**Matching a required formation energy within a set of crystals that contain vanadium**

The aim is to find, among 14 crystals that contain vanadium, one with a formation energy of -0.98 eV/atom to within 0.10 eV/atom. I compute the formation energy for one candidate at a time using r2SCAN in VASP 6.6.1. The mean nearest-neighbour distance of each candidate is known from earlier calculations and is listed in the table below.

```
candidate           structure  mean nearest-neighbour distance (Å)
V4GaS8                  F-43m                                 2.29
TaVMoC2                   R3m                                 2.12
V4GaTe8                 F-43m                                 2.66
VCu3Se4                 I-43m                                 2.46
NbVC2                   Fd-3m                                 2.14
VNi2                     Immm                                 2.50
SrVO3        cubic perovskite                                 2.08
YVO4                 I4_1/amd                                 1.81
VAlO4                    Cmcm                                 1.74
Nb2VCN2                 P-6m2                                 2.16
Ba2LaVCu2O8            P4/mmm                                 2.09
V3Si                 P6_3/mmc                                 2.60
Nb3VO8                   Cmmm                                 2.00
HfVSiC                    R3m                                 2.25
```

For crystals that contain vanadium, earlier results indicate that the formation energy is mostly higher where the mean nearest-neighbour distance is larger. This guides my choice.

A first calculation for V3Si yields -0.33 eV/atom. With the result above the target, I move to VCu3Se4, whose mean nearest-neighbour distance of 2.46 Å is smaller. The calculation gives -0.06 eV/atom. Against expectation, VCu3Se4 moves the result away from the target. The mean nearest-neighbour distance clearly does not tell the whole story. Since the value is too high, the next candidate should have a smaller mean nearest-neighbour distance. I take HfVSiC (2.25 Å), which yields -0.55 eV/atom. Following a straight line through the last two results, the target should lie near a mean nearest-neighbour distance of 2.07 Å. The closest remaining candidate, SrVO3 at 2.08 Å, gives -3.06 eV/atom. A straight line through the last two results puts the target at a mean nearest-neighbour distance of about 2.22 Å. Of the remaining candidates, Nb2VCN2 (2.16 Å) comes closest and gives -0.95 eV/atom. This crystal is the one sought, as its value is close enough to -0.98 eV/atom to meet the tolerance.